# Finding a crystal with a chosen ionisation energy among films that contain indium

The question is which of 15 films that contain indium has an ionisation energy of 5.150 eV, within 0.050 eV. I calculate the ionisation energy for one candidate at a time with PBEsol in the unnamed code. From earlier calculations I already have the band gap for every candidate:

| candidate | crystal structure | film | band gap (eV) |
|---|---|---|---|
| Al2GaIn3N6(010) | Cm | 5.0 Å | 0.59 |
| In6SbAs3P2(10-10) | P31m | 19.3 Å | 0.54 |
| ZnInAsTe(11-20) | R3m | 10.7 Å | 0.80 |
| ZnInAsSe(11-20) | R3m | 16.7 Å | 0.79 |
| In2SbAs(110) | I-42d | 6.7 Å | 0.20 |
| GaIn2As3(11-20) | P3m1 | 6.3 Å | 0.34 |
| GaInS2(100) | Pmn2_1 | 7.5 Å | 1.39 |
| GaIn2P3(11-20) | P3m1 | 10.1 Å | 1.00 |
| ScGa2InO6(100) | – | 13 Å, Sc at the surface | 2.38 |
| GdGa2InO6(100) | – | 13 Å, Gd at the surface | 1.65 |
| AlGaInP3(11-20) | P3m1 | 9.9 Å | 0.97 |
| Ga2In3As5(100) | Imm2 | 6.3 Å | 0.38 |
| In2AsN(11-20) | P3m1 | 3.9 Å | 1.39 |
| BeInN(001) | Cmce | 5.0 Å | 0.86 |
| InAgS2(010) | Pna2_1 | 8.2 Å | 1.25 |

Among films that contain indium, a larger band gap has mostly gone with a higher ionisation energy in earlier results. I let this guide my choice.

I begin with ScGa2InO6(100) and obtain an ionisation energy of 6.452 eV. The last value is too high. I continue with AlGaInP3(11-20), whose band gap of 0.97 eV is smaller, and get 5.404 eV. Linear estimate from the last two results: the target at a band gap near 0.63 eV. The closest remaining candidate is Al2GaIn3N6(010), with 0.59 eV, and it yields 5.078 eV. The linear estimate points to a band gap of about 0.67 eV. I take ZnInAsSe(11-20), whose band gap of 0.79 eV is nearest among the remaining ones, and get 5.116 eV. With this crystal the target is met, and I end the search after four runs.